Which biaxial strain in the (001) plane gives NaBiP2Se6 (P2_1) the wanted volume per atom

The target was a volume per atom of 26.921 Å³ for NaBiP2Se6 (P2_1), within 0.020 Å³, reached by varying the biaxial strain in the (001) plane. The calculations used MACE-MPA-0 in MACE 0.3.16. Runs were possible only at -1, -0.5, 0, +0.5 and +1 %.

The search started at +1 %, which gave 27.387 Å³. The last value came out too high. As stretching a crystal usually gives it more volume, the appropriate side was clear, and 0 % produced 27.182 Å³. The last two results, joined by a straight line, pointed to about -1.27 %. The nearest setting was -1 %, which gave 26.919 Å³. That met the target of 26.921 Å³ within the tolerance, which closed the search.